We look for the biaxial strain in the (10-10) plane that brings the minimum direct gap of AlInO3 (R3m) to 2.293 eV, allowing a deviation of 0.009 eV. Each run uses PBEsol in SIESTA 5.4.2. Keep in mind that the crystal can be computed at -2.25, -1.5, -0.75 and 0 % only.

The first run, at −1.5 %, gives 2.359 eV. The value lies above the target, but from one run we cannot tell which way to move. A run at −2.25 % gives 2.400 eV.

From a straight line through the two latest points, the target should be near −0.29 %. At 0 %, the nearest possible setting, we get 2.266 eV. The linear estimate from the last two runs is about −0.45 %. The closest setting we can use is −0.75 %, and there the result is 2.313 eV. Since −0.75 % and 0 % are neighbouring settings whose results enclose the target of 2.293 eV, and neither result falls within the tolerance, no available setting meets the target. We report −0.75 %, which comes closest with 2.313 eV. A straight line between the two results puts the target at about −0.43 %.